### Finding the strain along [010] under uniaxial stress that gives Cr2F5 (C2/c) a chosen volume per atom

The aim is a volume per atom of 13.236 Å³ for Cr2F5 (C2/c), within 0.010 Å³, and the setting to vary is the strain along [010] under uniaxial stress. Each run is a revPBE calculation in SIESTA. For this question I work with the settings -2.25, -1.5, -0.75 and 0 % only, because those are the ones at which a run can be done.

At 0 % I obtain 13.417 Å³. The value so far is too high. Since stretching a crystal usually gives it more volume, I move to −0.75 %, which gives 13.326 Å³. From a straight line through the two latest points I estimate about −1.49 %. So I run at −1.5 %, the nearest setting available, and find 13.239 Å³. That meets the target 13.236 Å³ within the tolerance, and I stop.